# Finding a target band gap among crystals of space group P4/nmm

The goal is to find, among 10 crystals of space group P4/nmm, one with a band gap of 0.722 eV ± 0.100 eV. Each candidate is calculated with TPSS in Quantum ESPRESSO 7.5. Before these calculations, all structures had been relaxed with r2SCAN. For all candidates, the mean atomic mass is known in advance:

| candidate | mean atomic mass (u) |
|---|---|
| HgHF | 73.5 |
| WO3 | 58.0 |
| SrHF | 35.9 |
| CaHF | 20.0 |
| ZrAg | 99.5 |
| KLaTiO4 | 41.4 |
| TiAg | 77.9 |
| MoO3 | 36.0 |
| MgHF | 14.8 |
| TiAu | 122.4 |

For crystals of space group P4/nmm, earlier results link a higher mean atomic mass to a smaller band gap in most cases. This trend guides which candidate is tried next.

The first candidate is ZrAg, with a band gap of 0.000 eV. Too low. The next candidate, TiAg, has a lower mean atomic mass of 77.9 u and gives 0.000 eV. The value falls short. WO3, with a lower mean atomic mass of 58.0 u, is tried next and gives 0.688 eV. This crystal meets the target of 0.722 eV within tolerance, so the search stops.